### Screening crystals of space group P-3m1 by effective hole mass

The search covers 16 crystals of space group P-3m1, looking for an effective hole mass of 0.470 mₑ give or take 0.070 mₑ. Each candidate is calculated in turn, with PBEsol in VASP. From earlier calculations, the candidates have the following values of minimum direct gap.

| candidate | minimum direct gap (eV) |
|---|---|
| GaInN2 | 0.749 |
| Y2Se3 | 1.499 |
| Ca2MgTe3 | 2.374 |
| Al2GaInS6 | 1.010 |
| SrAg2Se2 | 0.408 |
| LaLuSc2O6 | 3.058 |
| SrMg2Sb2 | 1.518 |
| Mg3Te2Se | 1.448 |
| CdPb2S3 | 0.657 |
| Ba3Hf2SnO9 | 4.503 |
| SrZn2P2 | 0.891 |
| ScAl2GaO6 | 3.373 |
| LuIn2BiO6 | 1.901 |
| CaMg2P2 | 2.352 |
| MgZnCdO3 | 0.944 |
| LaScO3 | 2.913 |

Among crystals of space group P-3m1, a larger minimum direct gap has mostly gone with a larger effective hole mass in earlier results. The search uses this as a guide, within crystals of space group P-3m1.

1. Starting with ScAl2GaO6, the result is 0.864 mₑ.
2. Too high. The next candidate should have a smaller minimum direct gap, so LaScO3 (2.913 eV) is tried. It gives 3.490 mₑ.
3. The result for LaScO3 moved away from the target, against the rule of thumb. So minimum direct gap is not all that counts. The search continues. Since the value is too high, SrAg2Se2 is chosen for its smaller minimum direct gap of 0.408 eV. Its result is 0.163 mₑ.
4. Linear estimate from the last two results: a minimum direct gap of about 0.639 eV. The closest remaining candidate is CdPb2S3, at 0.657 eV. It gives 0.435 mₑ.

The crystal matches the target of 0.470 mₑ, so no further crystals need checking.